## Finding a crystal with a target effective hole mass among crystals that contain gallium

We screen 11 crystals that contain gallium for an effective hole mass of 1.0 mₑ, allowing 0.1 mₑ, with sequential LDA calculations in GPAW.

For each candidate, the band gap is known from earlier calculations, as the following table shows.

```
candidate   structure  band gap (eV)
YGaN2           P-4m2          0.421
GaBN2           P-4m2          2.971
GaCuS2          I-42d          0.822
Al3GaSbAs3        R3m          0.577
AlGa3P4         P-43m          1.469
LaYGa2O6        I-42m          3.648
Ga2TeSe        P6_3mc          0.297
GaBiO3       P6_3/mmc          1.198
Li2GaInTe4        I-4          1.654
GaInSe2         P-3m1          0.384
GaB2As2P         P3m1          0.397
```

For crystals that contain gallium, a larger band gap mostly goes with a larger effective hole mass in earlier results. We use this trend to choose the next candidate.

The first candidate is GaB2As2P, whose effective hole mass comes out at 0.3 mₑ.

A larger band gap should raise the result, so we calculate Li2GaInTe4, with 1.654 eV, and find 0.4 mₑ.

The result lies below the target, which points to GaBN2 with its larger band gap of 2.971 eV. It yields 0.5 mₑ.

Since the result is too low, the next candidate has a larger band gap. LaYGa2O6 (3.648 eV) gives 1.0 mₑ.

This crystal fulfils the criterion, which concludes the search.